**Finding a crystal with a set band gap among crystals that contain lutetium**

To find a band gap of 2.32 eV, within 0.20 eV, among 13 crystals that contain lutetium, we calculate the band gap of single candidates in turn, with PBE in CP2K.

The mean nearest-neighbour distance of each candidate is known from earlier calculations and is listed below.

| candidate | mean nearest-neighbour distance (Å) |
|---|---|
| Lu2InN3 (Immm) | 2.361 |
| LaLu2TiO6 (P3m1) | 2.217 |
| LuYMg (C2) | 3.393 |
| LuYS3 (R32) | 2.683 |
| Lu3CoPt2Bi3 (Imm2) | 2.803 |
| LuTaO4 (C2/m) | 1.962 |
| LaLuAl2O6 (Pm) | 1.961 |
| LuInO3 (R32) | 2.182 |
| LuSc2AlO6 (R3) | 2.005 |
| LuScBiP (P2/m) | 2.813 |
| LaLuAl2O6 (P4/mmm) | 2.017 |
| Lu2SO2 (P-3m1) | 2.345 |
| LuYO3 (R-3c) | 2.175 |

We let earlier results for crystals that contain lutetium guide the choice. In those, a larger mean nearest-neighbour distance mostly came with a smaller band gap.

We begin with Lu2SO2, for which the calculation gives 3.19 eV.

Too high, then, and so the next candidate should have a larger mean nearest-neighbour distance. We take LuYS3 (2.683 Å) and find 2.44 eV.

That is close enough to the target of 2.32 eV, so this crystal is our answer.